Calculations with PBE in GPAW 26.7.0 are used to locate the biaxial strain in the (001) plane at which NbTl6AsSe8 (P-43m) has a band gap of 0.750 eV, within 0.020 eV. Calculations are available only at -3, -2, -1 and 0 %.

Beginning at 0 %, the calculation returns 0.852 eV.

A value that is too high at the extreme setting of the range leaves only one direction open. The search continued with -2 % and obtained 0.630 eV.

A straight line through the last two runs reaches the target at about -0.9 %. The nearest available setting is -1 %, which gives 0.743 eV.

The value falls within the tolerance, which ends the search after three runs.